This section describes a search for the thickness of a film with (110) faces that brings the electron affinity of ZnSe (zinc blende) to 3.4 eV, with a tolerance of 0.1 eV. All runs use PBEsol in GPAW 26.7.0. The available settings are limited to 4, 6, 8 and 10 Å, and no runs are possible at other values.

The first run is made at 10 Å and gives 3.9 eV. Because the first run was placed at the end of the available range and its value was too high, the search is restricted to the settings on one side. The next run uses 6 Å, and 3.7 eV is obtained.

To continue the change that moved the value toward the target, the next run is placed at 4 Å. The result is 3.4 eV. The search therefore ends, the target of 3.4 eV having been reached within the tolerance after three runs.

All runs described above are listed in the table below in the order in which they were carried out.

```
thickness (Å)  electron affinity (eV)
10                                3.9
6                                 3.7
4                                 3.4
```